Finding the pressure at which LiMo3S6 (P-3m1) reaches a target lattice parameter a

Calculations with PBE+D3(BJ) in GPAW 26.7.0 are used to find the pressure at which the lattice parameter a of LiMo3S6 (P-3m1) equals 3.191 Å to within 0.002 Å. Within this work, runs are possible at 0, 1.5, 3 and 4.5 GPa and at no other settings.

A first run is made at 0 GPa and gives 3.203 Å.

It is known that pressure usually shortens the lattice parameters. With the present value too high, the next run therefore uses 1.5 GPa, which yields 3.191 Å. Here the tolerance is met, and the search stops after two runs in total.